### Target density of Mg2ZnO3 (P3m1) and the corresponding biaxial strain in the (0001) plane

We require the biaxial strain in the (0001) plane that brings the density of Mg2ZnO3 (P3m1) to 3.826 g/cm³ (tolerance 0.004 g/cm³). Runs were made with VASP 6.6.1 at the r2SCAN level. Runs are limited to -2.4, -1.6, -0.8 and 0 %, and no intermediate settings are available.

The initial run was made at 0 % and gave 3.800 g/cm³.

It is known that stretching a crystal usually lowers its density. As the present value is too low, the next run uses -1.6 %, which returns 3.854 g/cm³.

A straight line through the last two runs suggests -0.77 %. The nearest setting that can be used is -0.8 %, giving 3.824 g/cm³.

This is within tolerance of the target, so the search ends after three runs.